The question was which biaxial strain in the (001) plane gave SiGe7 (Cmm2) a density of 5.018 g/cm³, within 0.010 g/cm³. It was answered with calculations using MS2 in VASP 6.6.1. Runs were possible only at the following settings: -1, 0, +1 and +2 %.

At 0 %, the first run gave 4.938 g/cm³.

The run left the value too low. As stretching a crystal usually lowers its density, the setting was moved to -1 %, and the result was 5.017 g/cm³. With the result within the tolerance around the target of 5.018 g/cm³, the search was complete after two runs.